### Finding the pressure at which TaAlGe2O6 (Fm-3m) reaches a target mean nearest-neighbour distance

Target: a mean nearest-neighbour distance of 2.051 Å for TaAlGe2O6 (Fm-3m), within 0.001 Å. Setting to vary: pressure. Each value is calculated with PET-MAD-S 1.6 in UPET. Runs are possible only at 0, 2, 4 and 8 GPa.

At 2 GPa, the first run gives 2.043 Å.

So far the value is too low. Physics helps here: pressure usually brings the atoms closer together. The next run therefore uses 0 GPa and gives 2.050 Å.

This is within the tolerance. The search ends after two runs.